### The band gap of Cu2O (Pn-3m) as a function of the pressure

To find the pressure that brings the band gap of Cu2O (Pn-3m) to 0.63 eV within 0.01 eV, a series of PW91 calculations was run in FLEUR. The crystal structures had previously been relaxed with r2SCAN. Calculations are, however, available only at 0, 4, 8 and 16 GPa, so the answer must be drawn from these settings alone.

The calculation at 16 GPa returns 0.81 eV. At the extreme setting tried first, the value came out too high. This leaves only the settings on one side of it, and of these 8 GPa is the next to be tried, yielding 0.69 eV. On a linear estimate, the target should be met at approximately 4.0 GPa. The closest setting on offer is 4 GPa, and there the result is 0.63 eV. This agrees with the target of 0.63 eV to within the tolerance, and the search ends after three runs.

The runs described above are listed in the table below, in the order in which they were carried out.

```
pressure (GPa)  band gap (eV)
16                       0.81
8                        0.69
4                        0.63
```